Finding the pressure that gives SiO2 (P6_222) a chosen minimum direct gap

For SiO2 (P6_222), a minimum direct gap of 5.868 eV is targeted, with a tolerance of 0.009 eV. The pressure is varied, and each setting is calculated with PBE+D3(BJ) in VASP 6.6.1. The available runs cover the settings 0, 2.5, 5 and 10 GPa. No other setting can be run.

At 10 GPa, the result is 5.930 eV. The first run was made at an extreme setting. Its result was too high. This left only the settings on one side as candidates. The next choice was 2.5 GPa, which gave 5.847 eV. Drawing a straight line through the last two points places the target near 4.4 GPa. At 5 GPa, the nearest setting, the result is 5.891 eV. The target of 5.868 eV lies between the results for 2.5 GPa and 5 GPa. These two settings are neighbours among those available. Neither result lies within the tolerance. The closer of the two is 2.5 GPa, with 5.847 eV. A straight line between the two results reaches the target at about 3.7 GPa.